LDA calculations in GPAW are used to find the biaxial strain in the (111) plane that gives Ge3N4 (Fd-3m) a density of 6.54 g/cm³. A result within 0.02 g/cm³ counts as a match. No setting other than -1, 0, +1 and +2 % is open for a run.

Starting at +2 % gives a value of 6.43 g/cm³. The value so far is too low. It is known that stretching a crystal usually lowers its density. The next setting is therefore 0 %. It gives 6.64 g/cm³. A straight line through the last two runs reaches the target at about +1.0 %. The nearest available setting is +1 %. It gives 6.53 g/cm³. This is within the tolerance of the target. The search ends.